Here we look for a crystal with a degree of spin polarisation near the Fermi level of 46 %, within 3 %, among 10 crystals that contain barium. One candidate at a time is calculated with AM05 using VASP. The structures used here were relaxed beforehand with a different method, PBEsol.

As a starting point, the known mean atomic mass of every candidate is listed in the table below.

```
candidate   structure  mean atomic mass (u)
Ba2NiMoSe6      Fm-3m                    90
Ba2SrRuS6         R-3                    66
Ba2CuMoSe6       I4/m                    91
Ba2SrRuSe6        R-3                    94
Ba2VSiS6        P-3m1                    55
Ba2SrRuO6         R-3                    56
BaMn2As2       I4/mmm                    79
Ba2NbFeO6      P4/mmm                    52
BaCo2As2       I4/mmm                    81
BaTiCuH6        F-43m                    28
```

Here a trend helps: among crystals that contain barium, a higher mean atomic mass mostly goes with a lower degree of spin polarisation near the Fermi level, according to earlier results. This guides which candidate to try next.

1. To start, we calculate Ba2NiMoSe6 and obtain 16 %.
2. That falls short, so the next candidate is BaMn2As2, with a lower mean atomic mass of 79 u. Its result is 18 %.
3. This is too low, so a crystal with a lower mean atomic mass is taken next: Ba2SrRuS6, with 66 u. It gives 14 %.
4. Here Ba2SrRuS6 breaks the rule of thumb, since its result lies further from the target. This shows that mean atomic mass is not everything, so we keep searching. Because the result is too low, we choose Ba2NbFeO6, whose mean atomic mass of 52 u is lower. Its result is 44 %.

This is the crystal we were looking for, so the search is finished.